**Which of the films with (110) faces has the wanted ionisation energy**

The task: among 13 films with (110) faces, find one with an ionisation energy of 6.0 eV, give or take 0.2 eV. Each candidate is calculated separately with r2SCAN, using VASP 6.6.1. All crystal structures were first relaxed with PBEsol, and the calculations were then done on those structures. Earlier calculations give the band gap for each candidate, as listed here.

| candidate | crystal structure | film | band gap (eV) |
|---|---|---|---|
| BaZnF4(110) | Cmc2_1 | 12.1 Å | 5.29 |
| ScInN2(110) | P4/mmm | 11.4 Å | 0.42 |
| SiGeO4(110) | I4_1md | 6.5 Å | 3.53 |
| Hg2TeSe(110) | – | 9 Å, Te at the surface | 0.72 |
| Y2Sc3N5(110) | I4/mmm | 9.3 Å | 0.46 |
| BN(110) | – | 8 Å, B at the surface | 3.06 |
| AlN(110) | rock salt | 22.9 Å | 1.60 |
| CdTe(110) | zinc blende | 4.6 Å | 2.40 |
| SiC(110) | zinc blende | 4.6 Å, H-capped | 3.08 |
| ZnSe(110) | zinc blende | 12.0 Å | 2.31 |
| SiO2(110) | – | 11 Å, O at the surface | 4.31 |
| Sn4Pb2Te3Se3(110) | P2/m | 11.3 Å | 0.37 |
| SiTe2(110) | I-42d | 20.0 Å | 1.13 |

Earlier results for films with (110) faces show that those with a larger band gap mostly have a higher ionisation energy. We use this to guide the choice. As a first try we take BN(110). The calculated ionisation energy is 6.8 eV. Since the result exceeds the target, the next candidate has a smaller band gap. This is ZnSe(110) (2.31 eV), which gives 6.0 eV. This crystal meets the target, and we have found it after two runs.